# Searching crystals that contain carbon for a desired density

Using PW91 in SIESTA 5.4.2, we went through 15 crystals that contain carbon one candidate at a time, looking for one with a density of 5.2 g/cm³, within 0.4 g/cm³.

The mean atomic mass of each candidate is already available, as the following table shows.

| candidate | structure | mean atomic mass (u) |
|---|---|---|
| Zr2CN | R-3m | 52 |
| HfMoCN | P-6 | 75 |
| HfTa2C3 | Immm | 96 |
| ZrAlC2 | R-3m | 36 |
| ZrHfCN | R3m | 74 |
| SiC | P3m1 | 20 |
| TaC | rock salt | 96 |
| HfTiC2 | R-3m | 63 |
| HfNbCN | P3m1 | 74 |
| V2W2CN3 | Pmm2 | 65 |
| ZrTaAlC3 | Imm2 | 56 |
| SiC | R3m | 20 |
| TaAlWC | R3m | 101 |
| Ti4MoCN4 | R3m | 36 |
| CO2 | P6_222 | 15 |

Earlier work on crystals that contain carbon shows that their mean atomic mass and density mostly rise together: a higher mean atomic mass tends to mean a higher density. This informs our choice.

For V2W2CN3, the first candidate, we obtain 11.2 g/cm³. To bring the result down, we pick a crystal with a lower mean atomic mass, namely SiC (P3m1) (20 u), and obtain 3.1 g/cm³. Since the value is too low, the next candidate should have a higher mean atomic mass. We chose ZrAlC2, with 36 u, and found 5.1 g/cm³. The result falls within the tolerance, so this is the crystal the search was after.